**Lattice parameter c of Bi4TeSe5 (C2/m) as a function of share of Se replaced by S**

The task: find the share of Se replaced by S at which the lattice parameter c of Bi4TeSe5 (C2/m) comes to 7.1221 Å, within 0.0090 Å. The runs use PBE+D3 in CP2K 2026.2. We may pick from 0, 40, 60, 80 and 100 %. No other setting can be run.

The search begins at 40 %, with a result of 7.2069 Å.

That is too high. One run does not show which way to go. So a second run follows at 80 %. It gives 7.1409 Å.

By a straight line through the last two points, the target lies at about 91 %. The run at 100 %, the nearest setting, gives 7.1194 Å.

The result matches 7.1221 Å within the tolerance. We stop here.